For NaYBi (I4/mmm), which biaxial strain in the (001) plane gives a density of 6.145 g/cm³, within 0.020 g/cm³? I find out by running MACE-MPA-0 calculations in MACE. You can choose among -4.5, -3, -1.5 and 0 %, since these are the settings at which runs can be done.

I begin with -1.5 %, which yields 6.301 g/cm³. The value so far is too high. Since stretching a crystal usually lowers its density, I know which side to search on, and I try 0 % next. It gives 6.141 g/cm³. That is close enough to 6.145 g/cm³, and the search ends.